## Finding the pressure that gives Rb2S (antifluorite) a target lattice parameter a

The question here is at which pressure the lattice parameter a of Rb2S (antifluorite) reaches 7.22 Å, within 0.03 Å. We answer it with optB88-vdW calculations in SIESTA. The settings available for a run are 0, 1.5, 3 and 6 GPa, and nothing in between.

Our first setting is 1.5 GPa, which gives 7.56 Å. So far the value is too high, and pressure usually shortens the lattice parameters. That points to 6 GPa as the next setting, and it gives 7.23 Å. This is within the tolerance of the target, so the search stops here.